# Screening films with (001) faces for a given ionisation energy

The aim was to find, among 10 films with (001) faces, a crystal whose ionisation energy is 6.26 eV to within 0.06 eV. Each candidate was calculated separately using PBEsol in VASP. Earlier calculations provide the band gap for every candidate, as shown in the following table.

\begin{tabular}{lrrr}
\hline
candidate & crystal structure & film & band gap (eV) \\
\hline
Ge(001) & diamond & 9.9 Å, H-capped & 1.050 \\
NaTaO3(001) & Pnma & 5.5 Å & 3.511 \\
CsCl(001) & rock salt & 6.9 Å & 4.729 \\
NaCl(001) & rock salt & 8.4 Å & 5.032 \\
GaN(001) & rock salt & 12.7 Å & 0.162 \\
KF(001) & rock salt & 21.2 Å & 5.364 \\
Cs2NaAgCl4(001) & – & 11 Å, Na at the surface & 3.185 \\
HfSe2(001) & P2\_1/c & 16.2 Å & 0.817 \\
LiInSi2O6(001) & C2/c & 7.6 Å & 1.568 \\
BaO2(001) & I4/mmm & 3.4 Å & 2.445 \\
\hline
\end{tabular}

The choice of the next candidate is guided by earlier results for films with (001) faces, in which a larger band gap mostly coincided with a higher ionisation energy.

The calculation for BaO2(001), the first candidate, gives 4.21 eV.

Too low, so NaCl(001) was next, as its band gap of 5.032 eV is larger. The result was 6.70 eV.

Draw a straight line through the last two points. It reaches the target at a band gap of roughly 4.575 eV. CsCl(001), at 4.729 eV, is the closest match left. It gives 5.80 eV.

I have to report that the search did not turn up the crystal. From the data collected so far, and following the selection rule, its band gap ought to lie between 4.729 eV and 5.032 eV. No candidate that has not yet been tried sits in that window. For reference, the closest result was 6.70 eV for NaCl(001).